For Ge2SeS (P2_1/m), I determine with G0W0@PBE calculations in VASP 6.6.1 the strain along [100] under uniaxial stress at which the minimum direct gap comes to 1.417 eV within 0.004 eV. All structures were relaxed with rev-vdW-DF2 prior to the calculations reported here. The settings available to me were -2.4, -1.6, -0.8 and 0 %, and I have no results in between.

I begin at -2.4 %, where I find 1.331 eV. I began at an extreme of the setting range and obtained a value below the target. That left settings on one side only, and I continued with -1.6 %, which yielded 1.391 eV. Since the previous step went the right way but not far enough, the next run is at -0.8 %. The result is 1.406 eV. A linear estimate from the last two points gives about -0.21 %. I therefore run at 0 %, the nearest available setting, and get 1.418 eV. This is close enough to 1.417 eV to meet the tolerance, and I stopped there.

The table below lists all runs described above, in the order in which I performed them.

\begin{tabular}{lr}
\hline
strain (\%) & minimum direct gap (eV) \\
\hline
-2.4 & 1.331 \\
-1.6 & 1.391 \\
-0.8 & 1.406 \\
0 & 1.418 \\
\hline
\end{tabular}